**Screening crystals of four elements for maximum zone-centre phonon frequency without LO shift**

Which of 15 crystals of four elements has a maximum zone-centre phonon frequency without LO shift of 231.6 cm⁻¹, within 20.0 cm⁻¹? The maximum zone-centre phonon frequency without LO shift is calculated with PET-OMat-S in UPET, one candidate at a time. Below is the volume per atom of each candidate, taken from earlier calculations.

```
candidate           volume per atom (Å³)
GaIn3Ag3Au (Amm2)                  20.42
LaAl2FeO6 (I-42m)                  10.32
V6AlSiC4 (P-6m2)                   10.83
FeCuPt2F12 (P-1)                   13.53
TaMo2CN2 (Cm)                      10.53
Al3GaIn2P6 (Cm)                    22.61
PdPtTe2S2 (P2/m)                   22.88
RbLuTeSe (Pmm2)                    44.57
Fe4Ni2PdPt (Pmm2)                  12.61
Ga2InSbAs2 (Imm2)                  27.68
AlIn7AsN7 (Pm)                     16.67
WSiGe2O8 (C2)                      17.33
CdHgTeS (P3m1)                     31.56
Sc2AlIn2N5 (I4mm)                  11.68
Ta3Co2NiSi3 (P3m1)                 15.18
```

For crystals of four elements, earlier results link the volume per atom to the maximum zone-centre phonon frequency without LO shift: where the volume per atom is larger, the maximum zone-centre phonon frequency without LO shift is mostly lower. The choice of candidates follows this.

1. First, TaMo2CN2 is calculated: 672.8 cm⁻¹.
2. The target lies below this value, so Ga2InSbAs2, at a larger volume per atom of 27.68 Å³, is calculated next: 240.2 cm⁻¹.

This is the crystal sought. The search took two runs.